### Matching a wanted effective hole mass across crystals of four elements

The search covers 12 crystals of four elements and looks for an effective hole mass of 0.70 mₑ, allowing 0.05 mₑ. Candidates are calculated singly with PBE, using the unnamed plane-wave code. The table below lists the minimum direct gap of each candidate, as known from earlier calculations.

| candidate | structure | minimum direct gap (eV) |
|---|---|---|
| RbKSn2O3 | R-3m | 1.3 |
| Zn2CdHgS4 | P3m1 | 0.7 |
| Mg2ZnCdS4 | Pm | 2.2 |
| HfTiZn2O6 | C2/m | 2.5 |
| Na2Nb2Se3O3 | R3 | 0.8 |
| HfSi2SnO8 | Cmmm | 2.6 |
| YAlGa2N4 | Pm | 2.1 |
| Li2CdSiSe4 | I-4 | 2.4 |
| Y2ScInN4 | I-4m2 | 0.8 |
| KTaBi2O6 | P4mm | 1.8 |
| Cs2ScCuI6 | Fm-3m | 1.7 |
| Al4GaAs4P | R3m | 1.3 |

Earlier results for crystals of four elements indicate that a larger minimum direct gap mostly goes with a larger effective hole mass, and the workflow uses this to choose among the candidates.

Starting the search, Na2Nb2Se3O3 is calculated first and gives 0.63 mₑ. This is too low, so the next candidate should have a larger minimum direct gap. The choice is RbKSn2O3, whose minimum direct gap is 1.3 eV, and it gives 0.25 mₑ. Contrary to the rule of thumb, RbKSn2O3 lands further from the target, so the minimum direct gap cannot be the only factor. The search goes on. With the last result too low, Cs2ScCuI6 is chosen next for its larger minimum direct gap of 1.7 eV. Its calculation gives 0.71 mₑ. With this value the crystal meets the requirement, and no further candidates need to be calculated.